The aim here is to find the pressure at which TaSe2 (R3m) attains a lattice parameter a of 3.4244 Å, to within 0.0040 Å. The answer comes from calculations with r2SCAN+D3(BJ), run in the unnamed code. Calculations are available only at the following settings: 0, 2, 4, 6 and 8 GPa.

Starting at 0 GPa gives a value of 3.4473 Å. It is well established that pressure usually shortens the lattice parameters. As the current result was too high, the setting 2 GPa was the sensible next choice, and it returned 3.4230 Å. The value is acceptably close to 3.4244 Å, and no further runs are required.